Which pressure gives Rb (bcc) a mean nearest-neighbour distance of 4.353 Å, within 0.050 Å? Runs with PBEsol in the unnamed code are used to find it. Runs are available only at 0, 1.5, 3, 4.5 and 6 GPa.

The search starts at 0 GPa. The result is 4.820 Å. The last result was too high. The next setting was chosen on the side indicated by a known effect. That effect is that pressure usually brings the atoms closer together. With 1.5 GPa, the value is 4.368 Å. This is within the tolerance of the target, so the search stops.